The aim is to find the pressure at which TiGeO3 (Amm2) has a lattice parameter b of 5.42 Å (within 0.01 Å), using MACE-MPA-0 calculations carried out with MACE. Only the settings 0, 4, 8 and 16 GPa were accessible in the calculations.

Starting at 0 GPa, the calculation yields 5.52 Å.

So far the result is too high, and pressure usually shortens the lattice parameters. The search therefore moves to 8 GPa, where the value is 5.44 Å.

Since the previous step helped but fell short, 16 GPa is tried next and gives 5.41 Å.

That is close enough to 5.42 Å, and the search concludes after three runs.